Finding a crystal with a set net spin moment per atom among crystals of space group P4/mmm

Of 9 crystals of space group P4/mmm, we looked for one with a net spin moment per atom of 0.54 μB to within 0.08 μB, calculating the net spin moment per atom with LAK in VASP for one candidate at a time. Structural relaxation had been done separately, with PBE. Earlier calculations had given the density of states near the Fermi level for every candidate, as listed below.

```
candidate  DOS within 0.2 eV of the Fermi level (states/eV per atom)
Mn6FePtN2                                                        0.6
CrMoC2                                                           0.3
MnFe3Co2                                                         0.4
Sr2NbVO6                                                         0.1
Fe4Co3Ni                                                         0.7
FeCo2Ni                                                          0.7
BaFeCO2                                                          0.2
Y2NiSiO6                                                         0.1
MnFeNi6                                                          0.4
```

In earlier results for crystals of space group P4/mmm, the net spin moment per atom was mostly larger when the density of states near the Fermi level was higher. The candidates were chosen with this in mind. For the first candidate, BaFeCO2, the net spin moment per atom came out as 0.38 μB. Since the result was too low, we chose CrMoC2, with a higher density of states near the Fermi level of 0.3 states/eV per atom. It gave 0.52 μB. This crystal was the one sought, which ended the search.